The question here was which of the 11 crystals of space group Pm that contain sulfur reaches a band gap of 1.21 eV to within 0.03 eV. I used HSE06@PBE in GPAW and calculated the candidates one after the other. Before these calculations, I had relaxed the crystal structures with rVV10.

The candidates and their known mean atomic mass are given in the following table.

```
candidate     mean atomic mass (u)
Pt2Sn2Se5S3                     93
Sn4TeSeS2                       93
Sn4Se3S                         93
Ge2Pb2TeSe2S                   110
Ge2SnPbS4                       75
WMo3S12                         54
Ge2SnPbSe2S2                    87
Ge7SnSe7S                       76
Pb4TeSeSO                      135
Ge4Te2SeS                       82
Ge4TeSe2S                       76
```

I chose the next candidate based on earlier results for crystals of space group Pm that contain sulfur, where a higher mean atomic mass usually comes with a smaller band gap.

The search started with Sn4Se3S, whose band gap turned out to be 1.03 eV. To bring the result up, I went to Ge4Te2SeS, which has a lower mean atomic mass (82 u). Its result was 1.14 eV. The straight line through the two most recent results meets the target at a mean atomic mass of about 75 u. The nearest candidate still left was Ge2SnPbS4 (75 u), which gave 1.61 eV. Because the result was too high, I looked for a higher mean atomic mass and chose Ge7SnSe7S at 76 u. I got 1.21 eV. This crystal matches the target of 1.21 eV within the tolerance, which ended my search.